**A search through crystals that contain vanadium for a wanted mean nearest-neighbour distance**

In this section I try to find which of 12 crystals that contain vanadium has a mean nearest-neighbour distance of 2.5814 Å to within 0.0300 Å, calculating the mean nearest-neighbour distance of one candidate after another with rev-vdW-DF2 in VASP 6.6.1. Each candidate is listed below together with its mean atomic mass, which was known in advance.

```
candidate  structure  mean atomic mass (u)
VCrTe4          P2/m                   102
VS6N2             R3                    30
VSbO3           P4mm                    44
VW3Te4Se4       P3m1                   119
Zr2V3W4Mo       Cmm2                   117
VWS4           P-6m2                    61
VPtSe3S         P3m1                    86
VMoP2F2        P-6m2                    41
VCoN2Cl2       P-6m2                    35
ZrNbVS6         P3m1                    47
VS2             R-3m                    38
Ti2VSe4S2       P3m1                    59
```

For crystals that contain vanadium, earlier results indicate that a higher mean atomic mass usually goes together with a larger mean nearest-neighbour distance. This helped in deciding which candidate to try.

Starting with VS2, the mean nearest-neighbour distance comes out as 2.3424 Å. This is too low, so the next candidate should have a higher mean atomic mass: VWS4, with a mean atomic mass of 61 u, which gives 2.3834 Å. The value is below the target, so the search moves to a candidate with a higher mean atomic mass. This is VCrTe4, whose mean atomic mass is 102 u, and it gives 2.6910 Å. Drawing a straight line through the last two results, the target would be reached at a mean atomic mass of about 87 u, so the nearest remaining candidate, VPtSe3S (86 u), was calculated next and gives 2.4809 Å. After four runs, the search ends without a match. Judging from the results so far and the rule that guided the search, the crystal we are looking for should have a mean atomic mass between 86 u and 102 u, yet none of the candidates still untried falls in that range. The closest result came from VPtSe3S, with 2.4809 Å.